The task is to find the biaxial strain in the (0001) plane at which Al2SbAs (R3m) has a minimum direct gap of 0.405 eV, within 0.007 eV. Each trial is a PBE calculation in FLEUR. Runs are available at -1.5, -0.75, 0, +0.75 and +1.5 % only, so the answer must be sought among these settings.

The first run, at 0 %, gives 0.367 eV. The value is below the target. One run alone does not show the direction to move in, so we try +1.5 % next and obtain 0.297 eV. A straight line through the last two runs reaches the target at about -0.81 %. The nearest available setting is -0.75 %, which gives 0.401 eV. This meets the target of 0.405 eV within the tolerance, and the search ends after three runs.